## Screening crystals of four elements for a chosen effective electron mass

The target is an effective electron mass of 0.30 mₑ, within 0.01 mₑ. The candidates are 10 crystals of four elements. Each is calculated in turn with SOGGA11 in VASP. From earlier calculations we have the following band gaps.

| candidate | band gap (eV) |
|---|---|
| CaAlAsO (P6_3mc) | 2.0 |
| Mg2AlAgS4 (Aem2) | 1.8 |
| Mg2GeSnP4 (I-4) | 1.0 |
| BaAlGaO4 (P6_3) | 4.5 |
| CaAlSbO (P6_3mc) | 1.3 |
| Ba2Al3GaO8 (P3) | 4.7 |
| CaAlPO (P6_3mc) | 2.3 |
| Cd2SiSnP4 (I-4) | 1.2 |
| CaAlBiO (P6_3mc) | 1.0 |
| Zn2GeSnAs4 (I-4) | 0.3 |

We limit the rule to crystals of four elements. For these, earlier results show that a larger band gap mostly means a larger effective electron mass. The next candidate is chosen accordingly. The first calculation is for BaAlGaO4. It yields 0.48 mₑ. The result lies above the target. So we move to a smaller band gap. CaAlPO, with 2.3 eV, gives 0.34 mₑ. A straight line through the last two results puts the target at a band gap of about 1.7 eV. Among those left, Mg2AlAgS4 comes nearest, at 1.8 eV. It gives 0.25 mₑ. The last two results define a straight line. It reaches the target at a band gap of roughly 2.1 eV. The nearest candidate left is CaAlAsO, at 2.0 eV, which gives 0.30 mₑ. The result meets 0.30 mₑ. So this crystal is the answer.